To find a crystal among 11 crystals that contain palladium with a density of states near the Fermi level of 0.8 states/eV per atom to within 0.1 states/eV per atom, sequential r2SCAN calculations were carried out in Quantum ESPRESSO. The geometries were taken from an earlier relaxation with PBEsol.

The previously known mean atomic mass of the candidates is tabulated below.

| candidate | mean atomic mass (u) |
|---|---|
| NiPd (P-3m1) | 82.6 |
| LiPd (WC type) | 56.7 |
| Fe4Ni2PdPt (Pmm2) | 80.3 |
| LiPd (CsCl type) | 56.7 |
| Ni2Pd (CdI2 type) | 74.6 |
| PdRh3 (Cu3Au type) | 103.8 |
| ZrTiPdSi3 (Amm2) | 55.0 |
| FePd (CsCl type) | 81.1 |
| Fe6PdPt (P4/mmm) | 79.6 |
| MnFeNiPd (P4mm) | 69.0 |
| PdSi (CsCl type) | 67.3 |

Previous results on crystals that contain palladium showed the mean atomic mass and the density of states near the Fermi level mostly rising together, those with a higher mean atomic mass having a higher density of states near the Fermi level. This guided the search.

1. The search started with ZrTiPdSi3 and obtained 0.6 states/eV per atom.
2. The result fell short of the target, so a candidate with a higher mean atomic mass was calculated next. For LiPd (WC type), with 56.7 u, the result was 0.3 states/eV per atom.
3. With LiPd (WC type), the result moved in the wrong direction, which indicated that the mean atomic mass was not all that counted. Further candidates were calculated. Since the value fell short of the target, the next candidate was chosen with a higher mean atomic mass. The calculation for MnFeNiPd (69.0 u) yielded 0.6 states/eV per atom.
4. From a straight line through the two latest results, the target was expected near a mean atomic mass of 77.2 u. We therefore calculated Fe6PdPt, with 79.6 u, and obtained 0.9 states/eV per atom.

This crystal was accordingly the one sought, and no further candidates were examined after four runs.